Calculations with G0W0@PBE in ABINIT 10.8.3 were run for CsPbBr3 (cubic perovskite) to find the pressure giving a band gap of 2.50 eV, within 0.02 eV. The geometries came from an earlier relaxation with PBE. Only the settings 0, 0.5, 1 and 2 GPa were accessible to the calculations.

At 2 GPa, the first calculation gave 2.30 eV.

The first result, obtained at the end of the available range, was too low. Only one direction was left to search, and 1 GPa was tried next. It gave 2.50 eV.

This was within the tolerance, and the search ended there.